The pressure required for the band gap of ScInCdO4 (R3m) to reach 1.900 eV, within a tolerance of 0.008 eV, is located by a series of r2SCAN runs in the unnamed plane-wave code. The accessible settings were limited to 0, 2.5, 5, 7.5 and 10 GPa, and no intermediate values were considered.

The search is started at 0 GPa, where 1.732 eV is obtained. The value from the first run at an extreme setting was found to be too low, which left settings on one side only. 5 GPa was taken next and gave 1.822 eV. Linear estimation based on the last two runs gives a setting of about 9.3 GPa. The run at 10 GPa, the closest available, results in 1.902 eV. With this value, the target of 1.900 eV is reached within the tolerance after three runs, and the search was stopped.